# Exercise: choosing among crystals of three elements by mean nearest-neighbour distance

Exercise: which of 11 crystals of three elements has a mean nearest-neighbour distance of 2.2670 Å, within 0.0400 Å? The mean nearest-neighbour distance is calculated with PBE in VASP, one candidate at a time.

The mean atomic mass of each candidate is already known:

```
candidate  structure  mean atomic mass (u)
Ti6GaSn        P-6m2                 59.45
TiGeO4       P-42_1m                 30.75
VW3Si8          Immm                 68.93
TiGeO4        P6_3mc                 30.75
Zr2HfN2         P2/m                 77.79
LaSO            Cmce                 62.32
ZrHf2Se6       P-3m1                102.45
ZrTi4N5         R-3m                 35.27
Mg2WB6        P6/mmm                 33.03
Zr3Ge3N8          R3                 43.12
In3Cu5O4          Cm                 60.52
```

Guide: in earlier results for crystals of three elements, the mean nearest-neighbour distance is mostly larger where the mean atomic mass is higher.

1. We start with In3Cu5O4: 1.9464 Å.
2. This is too low, so a crystal with a higher mean atomic mass comes next: Zr2HfN2, with a mean atomic mass of 77.79 u. It gives 2.2718 Å.

This is the one looked for. It agrees with 2.2670 Å within the tolerance.